**Biaxial strain in the (001) plane as a control on the volume per atom of Fe2NiPt (Pmmm)**

We sought the biaxial strain in the (001) plane at which the volume per atom of Fe2NiPt (Pmmm) reached 12.430 Å³ to within 0.030 Å³, using PBEsol calculations in GPAW 26.7.0. The available runs covered 0, +1, +2 and +3 % and no other settings.

A first run at 0 % gave 12.261 Å³.

So far the value had been too low. As stretching a crystal usually gives it more volume, the search continued at +1 %, where the result was 12.433 Å³.

It was within the tolerance, so the search stopped there.